The task is to find the strain along [1-100] under uniaxial stress at which PtRhRu2 (P3m1) has a volume per atom of 13.813 Å³. A deviation of 0.010 Å³ is allowed. Each run is a calculation with PBEsol, done in VASP 6.6.1. The allowed settings are -3.6, -2.4, -1.2 and 0 %. We cannot run a calculation at any other setting.

The first run is at -1.2 %. It gives 13.744 Å³. The value so far is too low. We know that stretching a crystal usually gives it more volume. So the next setting is 0 %, on the side this points to. It gives 13.816 Å³. This meets the target of 13.813 Å³ within the tolerance. The search took two runs.